Task: among 10 point defects in crystals that contain cobalt, find one with a substitution energy of −0.497 eV ± 0.100 eV. Each candidate is calculated separately with r2SCAN+rVV10 in the unnamed code.

Previous calculations provide the change in volume per atom for each candidate, shown in the table.

```
candidate  crystal structure                      defect  change in volume (%)
TiCoSi                 P-62m  Ni-doped, cell of 27 atoms                 0.199
TaAlCoRu                P4mm  Au-doped, cell of 32 atoms                 0.918
V3Co                   Pm-3n   W-doped, cell of 32 atoms                 0.832
Al3CoNi2               P-3m1  Sn-doped, cell of 36 atoms                 1.770
CoH2O2                  C2/m  Ag-doped, cell of 30 atoms                 3.768
CoCuSn4               P4/mmm  Fe-doped, cell of 24 atoms                −1.865
AlFeCo2              Heusler  Si-doped, cell of 32 atoms                −0.452
CoSn2                 I4/mcm  Pb-doped, cell of 24 atoms                 0.885
Co2B                  I4/mcm  Al-doped, cell of 24 atoms                 4.595
CoSi2               fluorite  Ge-doped, cell of 24 atoms                 3.647
```

In earlier results for point defects in crystals that contain cobalt, changes in volume per atom and substitution energies mostly rise together: a larger change in volume per atom, a higher substitution energy. The selection follows this trend.

Starting with Ni-doped TiCoSi, the substitution energy comes out at −0.244 eV. Too high, so next comes a crystal with a smaller change in volume per atom: Si-doped AlFeCo2, at −0.452 %. It gives −0.466 eV. This crystal matches the target value −0.497 eV, so the search stops after two runs.